At which share of Be replaced by Mg does the density of BeTe (zinc blende) reach 4.997 g/cm³, within 0.060 g/cm³? Calculations with r2SCAN+rVV10 in VASP 6.6.1 answer this. Runs could be performed at 0, 25, 75 and 100 % and at no other settings.

The first run, at 25 %, gives 4.638 g/cm³. The value falls short of the target, and with only one run the direction is unknown. A second run at 75 % gives 4.042 g/cm³. On the opposite side, at 0 %, the value becomes 5.039 g/cm³, the previous step having gone the wrong way. That result is within the tolerance, and no further runs were needed.